The question is which of 11 films that contain silicon has a work function of 3.657 eV, within 0.050 eV. The work function is calculated with PBEsol in GPAW, one candidate at a time. Values of the mean nearest-neighbour distance from earlier calculations are available for all candidates and are given in the table.

| candidate | crystal structure | film | mean nearest-neighbour distance (Å) |
|---|---|---|---|
| ZrTiSi2(100) | – | 7 Å, Zr at the surface | 2.66 |
| HfTiSi2(010) | P2_1/m | 7.4 Å | 2.49 |
| TiNbSi2Ge2(110) | F222 | 4.2 Å | 2.55 |
| Si6GeC(010) | Cm | 9.1 Å | 2.12 |
| NiSi(010) | Pmmn | 9.8 Å | 2.31 |
| SiGe5C2(11-20) | P3m1 | 5.4 Å | 2.10 |
| MoSi2(110) | I4/mmm | 6.8 Å | 2.55 |
| ZrSiGe(001) | C2/c | 6.8 Å | 2.62 |
| NbGaSi2(001) | P2_1 | 15.0 Å | 2.54 |
| CoNiSiGe(110) | Pmm2 | 6.7 Å | 2.32 |
| Mn2CdSi(110) | P4/mmm | 7.7 Å | 2.49 |

Among films that contain silicon, a larger mean nearest-neighbour distance has in earlier results mostly gone with a smaller work function, which served as a guide in choosing the next candidate.

The search begins with TiNbSi2Ge2(110), which gives 4.519 eV.

As the value is above the target, ZrTiSi2(100) is chosen next for its larger mean nearest-neighbour distance of 2.66 Å, and it gives 3.604 eV.

From the last two results, a linear estimate points to a mean nearest-neighbour distance of about 2.65 Å. Among the crystals not yet calculated, ZrSiGe(001) lies nearest, at 2.62 Å, and gives 3.660 eV.

This crystal is therefore the one that was sought, and the search ended there.